# Matching a wanted band gap within crystals of four elements

We seek a crystal among 15 crystals of four elements with a band gap of 4.59 eV, within 0.20 eV. The band gap is computed for one candidate at a time. The calculations use LDA in GPAW. Before these calculations, the structures had been relaxed with r2SCAN. The mean atomic mass is known for all candidates. The table gives it.

| candidate | mean atomic mass (u) |
|---|---|
| NiIr3Si3Ge (Pm) | 99.0 |
| LuScTa2O8 (P2) | 59.2 |
| Al3InSbP3 (Pmm2) | 51.3 |
| Zn2GaCuTe4 (I-42m) | 96.8 |
| Cs8TeSeS2 (C2/m) | 111.2 |
| TaMo3CN (Cm) | 82.5 |
| Zn3HgSe2S2 (Pmm2) | 77.3 |
| Si6Ge3Sn3N16 (P1) | 34.5 |
| Al7Co3Ni2Pt2 (P2/m) | 62.4 |
| Cs4SnPb3Br12 (Im-3m) | 111.5 |
| ScAl2GaAs4 (I4/mmm) | 58.5 |
| SrAl2B2O7 (R32) | 22.9 |
| BaSr2Zr3O9 (P4/mmm) | 48.7 |
| HgPbSeS (P4/mmm) | 129.7 |
| BaPbNCl (Pmm2) | 98.5 |

Among crystals of four elements, a higher mean atomic mass mostly goes with a smaller band gap. Earlier results show this. We use it to pick the next candidate.

The first calculation is for BaSr2Zr3O9. It yields 3.15 eV. Too low. The next candidate needs a lower mean atomic mass. We take SrAl2B2O7, at 22.9 u. The result is 4.54 eV. That is the crystal we wanted. The search took two runs.